**Selection by minimum direct gap from crystals that contain lead**

The task in this entry is to find, among 9 crystals that contain lead, one whose minimum direct gap is 1.67 eV within 0.09 eV. Each candidate is calculated separately with optB86b-vdW in VASP 6.6.1. The structures used here had been relaxed beforehand with r2SCAN, not with the method of the calculations themselves.

Known beforehand is the mean atomic mass of each candidate. It is listed here.

| candidate | mean atomic mass (u) |
|---|---|
| Pb3Se2S (P-3m1) | 135.27 |
| WPbO4 (P2_13) | 75.84 |
| HfTiPb2O6 (P4/mmm) | 73.68 |
| CaTi2PbO6 (P4/mmm) | 43.90 |
| PbTe (P6_3/mmc) | 167.40 |
| CsPbBr3 (cubic perovskite) | 115.96 |
| Hf3PbO8 (Immm) | 72.56 |
| HfPbO3 (Amm2) | 86.74 |
| Pb4Te3Se (C2/m) | 161.32 |

Among crystals that contain lead, a higher mean atomic mass has mostly gone with a smaller minimum direct gap in earlier results. I let this guide which candidate to try.

Pb3Se2S comes first and gives 0.38 eV.

The value falls short of the target. Next comes HfPbO3, with a lower mean atomic mass of 86.74 u, and it gives 2.87 eV.

Drawing a straight line through the two latest results, I expect the target at a mean atomic mass of roughly 110.13 u. Among those left, CsPbBr3, at 115.96 u, is nearest, and I obtain 1.68 eV.

This is the crystal I was looking for.